Question: which of these 10 crystals that contain chlorine reaches a density of 2.6 g/cm³, within 0.1 g/cm³? I answer it by calculating candidates one by one with PET-MAD-S 1.6+D3(BJ) in UPET 0.3.1. For every candidate the mean atomic mass is known beforehand:

```
candidate        mean atomic mass (u)
CdHgCl4 (P-4m2)                    76
Ag4I3Cl (Pm-3m)                   106
HfTiBrCl7 (P1)                     55
HfTiCl8 (P2)                       51
MgCl2 (R-3m)                       32
GaTeCl (Pnnm)                      78
Ca2BrCl3 (P3m1)                    44
AlGaCl6 (C2)                       39
Cd3Br5Cl (Cm)                      86
Nb2Br5Cl3 (Cm)                     69
```

I choose using a trend from earlier results for crystals that contain chlorine: where the mean atomic mass is higher, the density is mostly higher as well.

For Cd3Br5Cl, my first candidate, I obtain 5.1 g/cm³.

The result is above the target. Next I try Ca2BrCl3, whose mean atomic mass is lower (44 u), and obtain 2.6 g/cm³.

With this I have found the crystal for the target of 2.6 g/cm³ after two runs.